At which strain along the line at right angles to a shortest lattice vector under uniaxial stress does the band gap of W2Mo2Se3S5 (single layer) reach 1.64 eV, to within 0.01 eV? Calculations with PBEsol in VASP answer the question. The available runs cover 0, +1.2, +2.4 and +3.6 % and nothing in between.

We start at 0 % and obtain 1.74 eV. An extreme setting was tried first, and the result was too high. The settings on the far side of it do not exist, so the search turns to +2.4 %. This run gives 1.65 eV. With the target reached within the tolerance, no further runs are needed. In total the search took two runs.